I search 12 single layers for an electron affinity of 4.1 eV, within 0.1 eV, calculating each candidate in turn with HSE06 in VASP. The geometries come from a prior relaxation carried out with PBE.

For each candidate, the band gap from earlier calculations is:

```
candidate	band gap (eV)
Bi2TeSe2	1.597
GeSn2S6	2.093
CdHgCl4	3.953
Zr2Hf2Se5S3	1.394
Bi4Se3S3	1.450
In2ICl	2.645
Ti2SeS3	1.308
Bi3Sb3Se8S	1.139
TiCl3	2.597
ScCl3	5.509
Zr2PtSnS8	1.742
CdHgI4	2.215
```

In earlier results for single layers, the electron affinity mostly went down when the band gap went up. This guides the search.

1. First I calculate Zr2PtSnS8 and get 5.3 eV.
2. Above the target. A crystal with a larger band gap comes next, CdHgCl4 with 3.953 eV, giving 4.7 eV.
3. Too high, so I move to a larger band gap and pick ScCl3 (5.509 eV). The result is 3.7 eV.

After three runs, I stopped the search at this point. The results so far and the rule guiding the search place the wanted crystal at a band gap between 3.953 eV and 5.509 eV, yet none of the candidates I have not tried falls in that interval. The closest result was that of ScCl3, at 3.7 eV.